We want the pressure at which W2MoSi6 (C222) has a density of 9.006 g/cm³, to within 0.020 g/cm³. The runs below use LDA in GPAW 26.7.0. Keep in mind that the calculations are available at 0, 2.5, 5 and 10 GPa and at no other settings.

A first calculation at 0 GPa returns 8.912 g/cm³. At this point the result is too low. It is known that pressure raises the density. Following that, the next run uses 5 GPa, and the value there is 9.094 g/cm³.

Drawing a straight line through the last two results, the target falls at about 2.6 GPa. The nearest setting we can use is 2.5 GPa. It gives 9.005 g/cm³. That result is close enough to the target, and the search ends.